We sought the crystal among 11 crystals that contain tellurium whose Young's modulus is 48 GPa, within 1 GPa. The Young's modulus was calculated for one candidate at a time with MACE-MPA-0+D3(BJ) in MACE 0.3.16.

Earlier calculations provide the formation energy for every candidate. These values are given in the following table.

| candidate | formation energy (eV/atom) |
|---|---|
| Bi2Sb6Te6Se5S (Pm) | -0.254 |
| W2Mo2TeSe7 (Pm) | -0.589 |
| BeCd2HgTe4 (Pmm2) | -0.236 |
| Zn3Hg3Te5Se (P3m1) | -0.234 |
| La4Te3N2 (Pnnm) | -1.624 |
| Ga2TeSe (P-6m2) | -0.450 |
| InAgTeS (P1) | -0.314 |
| Bi2Te2Se (R3m) | -0.303 |
| Ga4Te3S (Cm) | -0.406 |
| Mg2Cd6Te3Se4S (Cm) | -0.634 |
| Zn3Te2S (Cmc2_1) | -0.530 |

Earlier results for crystals that contain tellurium show that those with a higher formation energy mostly have a lower Young's modulus. This trend guides the choice of candidates.

1. Bi2Te2Se was calculated first and gave a Young's modulus of 43 GPa.
2. With the result below the target, we turned to Ga2TeSe, whose formation energy of -0.450 eV/atom is lower. It yielded 48 GPa.

It is therefore the crystal that was looked for. The search required two runs.